### Finding the strain along [010] under uniaxial stress that gives ZrTi2PdSi4 (Pm) a chosen density

We want to find the strain along [010] under uniaxial stress at which ZrTi2PdSi4 (Pm) has a density of 5.28 g/cm³, give or take 0.01 g/cm³. To find it, we run PET-MAD-S 1.6 calculations in UPET 0.3.1. The available settings are limited to -3, -1.5, 0, +1.5 and +3 %.

Our first try is at 0 %, which gives 5.34 g/cm³.

Our current value is too high, and stretching a crystal usually lowers its density. The search therefore moves to +3 %, which gives 5.28 g/cm³. The result falls within the tolerance, so the search is finished after two runs.